## Which of the crystals of space group Pm has the transverse speed of sound we want

Among 10 crystals of space group Pm, which one has a transverse speed of sound of 2.75 km/s, within 0.08 km/s? We calculate the transverse speed of sound one candidate at a time with PBEsol in the unnamed code.

The table below gives the mean atomic mass, which we already have for each candidate.

| candidate | mean atomic mass (u) |
|---|---|
| Si7Ge | 33.7 |
| Bi4IBr3O4 | 105.5 |
| Al2Cu2SO3 | 32.6 |
| Si7Sn | 39.4 |
| AlGaSbP | 62.4 |
| ScIn3N4 | 55.7 |
| InCuSeS | 72.3 |
| Si7Pb | 50.5 |
| GaIn3P4 | 67.3 |
| Al3GaP4 | 34.3 |

So, going by earlier results for crystals of space group Pm, a higher mean atomic mass mostly means a lower transverse speed of sound, and that is how the candidate is chosen. The first calculation is for Al2Cu2SO3, and the result is 2.86 km/s. The result is too high, so a crystal with a higher mean atomic mass comes next: Al3GaP4, with a mean atomic mass of 34.3 u. It gives 4.05 km/s. Contrary to the rule of thumb, Al3GaP4 ends up further from the target. Clearly more than the mean atomic mass matters, but the search continues. We're above the target, so we pick GaIn3P4, whose mean atomic mass of 67.3 u is higher. That gives 2.75 km/s. So the search stops here, since this crystal is the one we were after, found after three runs.